# Volume per atom across crystals that contain germanium: searching for a target value

We have 11 crystals that contain germanium and want the one whose volume per atom is 14.68 Å³, give or take 0.50 Å³. Each candidate is calculated separately with SevenNet-l3i5 in SevenNet. For each candidate the mean atomic mass is already available:

| candidate | mean atomic mass (u) |
|---|---|
| Ti2Ga2GeSn (P4mm) | 71.1 |
| GeCO4 (C2) | 24.8 |
| Mn3Ni3GeP2 (P-6) | 52.8 |
| Au4Si3Ge3 (P-6m2) | 109.0 |
| MgGeP2 (Pna2_1) | 39.7 |
| Si2GeSnO8 (I-4m2) | 31.3 |
| GeBi2S4 (I-4m2) | 88.4 |
| Ag2GeTeS2 (Imm2) | 80.0 |
| Zn3Pt3Ge2 (Pm) | 115.8 |
| Sc2ZnGeN4 (P-6m2) | 35.5 |
| WMo2Si2Ge4 (C2/m) | 80.3 |

A rule of thumb from earlier work on crystals that contain germanium: where the mean atomic mass is higher, the volume per atom is mostly larger. This guides the choice here.

1. Starting with MgGeP2, the result is 22.64 Å³.
2. Too high. A lower mean atomic mass should help, so GeCO4 is next, with a mean atomic mass of 24.8 u, and it gives 14.52 Å³.

So this crystal is the one, found after two runs.